Finding a crystal with a chosen band gap among crystals that contain gallium

Which crystal should we pick? The candidates are 15 crystals that contain gallium. The goal is a band gap of 1.02 eV, within 0.10 eV. We compute the band gap of each candidate separately, with HSE06 in VASP. Before these calculations, each structure was relaxed with PBEsol.

Below is the known mean atomic mass of each candidate.

| candidate | structure | mean atomic mass (u) |
|---|---|---|
| Cs2LiGaCl6 | R-3m | 55.52 |
| AlGaCO | P6_3mc | 31.18 |
| GaInS3 | R3c | 56.14 |
| GaIn3As2P2 | R3m | 78.25 |
| Al3GaSb4 | Amm2 | 79.71 |
| GaInCu2Te4 | I-4 | 102.75 |
| Ga4Bi3Sb | I4mm | 128.45 |
| Ga2BiP | I-42d | 94.85 |
| ScAlGaN3 | I4mm | 30.61 |
| Ga2SbN | P-4m2 | 68.80 |
| V3Ga3N8 | Pm | 33.86 |
| MgGa2Te2Se2 | C2 | 82.41 |
| Sc2Al2GaSb5 | Imm2 | 82.24 |
| GaIn2As2P | I-4m2 | 80.03 |
| ScAl2GaN4 | R3m | 28.08 |

Here a rule from crystals that contain gallium helps. As the mean atomic mass goes up, the band gap mostly goes down in these crystals. We choose accordingly. Our first calculation is for ScAlGaN3. It gives 1.96 eV. Above the target, so the next candidate should have a higher mean atomic mass. Cs2LiGaCl6, at 55.52 u, gives 4.61 eV. The value for Cs2LiGaCl6 went the wrong way. A rule of thumb is only a tendency. Clearly the mean atomic mass is not the whole story. We keep searching. Since the value exceeds the target, the next candidate should have a higher mean atomic mass. This is Ga4Bi3Sb, at 128.45 u, which yields 0.00 eV. A linear estimate from the last two results points to a mean atomic mass near 112.31 u. The closest remaining candidate is GaInCu2Te4, with 102.75 u. Its result is 1.12 eV. This crystal meets the target, 1.02 eV, and we stop after four runs.